Finding the pressure at which Sb (Pm-3m) reaches a chosen density

The aim here is to find the pressure at which the density of Sb (Pm-3m) reaches 7.06 g/cm³, within 0.01 g/cm³. This is done with calculations using r2SCAN+rVV10 in VASP 6.6.1. Only a fixed set of settings is available for the runs, namely 0, 0.5, 1 and 1.5 GPa.

Starting at 0 GPa, the calculated value is 6.95 g/cm³. Because pressure raises the density, and the value at this point is too low, it makes sense to move to 0.5 GPa. This run gave 7.01 g/cm³. Drawing a straight line through the last two results puts the target at about 0.92 GPa. The closest available setting is 1 GPa, and there the value is 7.06 g/cm³. Since this lies within the tolerance, no further runs are needed.

All of these runs are collected in the following table, in the order they were carried out.

| pressure (GPa) | density (g/cm³) |
|---|---|
| 0 | 6.95 |
| 0.5 | 7.01 |
| 1 | 7.06 |